# Which of the crystals of space group P3m1 reaches a chosen mean nearest-neighbour distance

The task is to find, among 14 crystals of space group P3m1, a crystal with a mean nearest-neighbour distance of 2.55 Å within 0.02 Å. We use PBEsol in GPAW and treat the candidates one by one.

The following table lists the mean atomic mass of each candidate, which is known beforehand.

```
candidate    mean atomic mass (u)
VMoC2                       42.73
NaAsTeSe                    76.12
CuAuPdSn                   121.41
InAuPdSb                   134.99
TiAl2Rh                     51.19
Mg3SbP                      45.13
Si5Ge4Sn3C4                 52.19
In3Au2Pd                   140.80
Ni7Si2Ge2                   55.66
Mg2AsI                      62.61
Ni2SeS                      57.10
CuAgBrCl                    71.69
Ga3AlAs4                    66.98
GaAgTe2                    108.20
```

Among crystals of space group P3m1, a higher mean atomic mass mostly goes with a larger mean nearest-neighbour distance, as earlier results show. The search uses this relation to choose its candidates.

The first candidate is Ni2SeS, and its mean nearest-neighbour distance comes out as 2.18 Å. Since the result falls short of the target, the next candidate has a higher mean atomic mass. We take CuAuPdSn (121.41 u) and find 2.54 Å. With this crystal the search reaches its goal. It takes two runs in all.